Tuning the volume per atom of Zr2HfTi2N5 (R3m) by biaxial strain in the (0001) plane

Which biaxial strain in the (0001) plane gives Zr2HfTi2N5 (R3m) a volume per atom of 10.995 Å³, to within 0.010 Å³? Calculations with PET-OMAD-S in UPET are used to find out. Consider only 0, +0.8, +1.6 and +2.4 %, since runs at any other setting are not possible here.

At +1.6 %, the calculation yields 10.902 Å³. With the value too low, the next setting is chosen on the side indicated by the fact that stretching a crystal usually gives it more volume. This is +2.4 %, and the result is 10.996 Å³.

The tolerance is satisfied, and the search is complete. An interpolation between the calculated points places an exact 10.995 Å³ at roughly +2.391 %.